Let's find which biaxial strain in the (001) plane brings the Young's modulus of GaBP2 (P-4m2) to 192 GPa, within 1 GPa. The calculations use PBEsol in Quantum ESPRESSO. The set of possible runs is limited to 0, +1, +2 and +3 %.

Our first setting is 0 %, and it gives 203 GPa. So the opening run was at the edge of the range, and it gave too high a value. There is no room to go further out, which means every remaining candidate is on one side. We take +2 % next and get 192 GPa. That meets the target of 192 GPa within the tolerance. The search took two runs in total.